Target: a volume per atom of 14.96 Å³ for Pt3Ir5WMo7 (Pm), within 0.01 Å³. To get there, the strain along [001] under uniaxial stress is changed and each run is calculated in MACE with MACE-MPA-0. We can set up runs at -1, 0, +1 and +2 % and at no other setting.

Run 1, at 0 %, yields 15.01 Å³.
Current value too high. As stretching a crystal usually gives it more volume, -1 % is the setting to try now. It gives 14.96 Å³.
That is within the tolerance of the target, so the search stops here.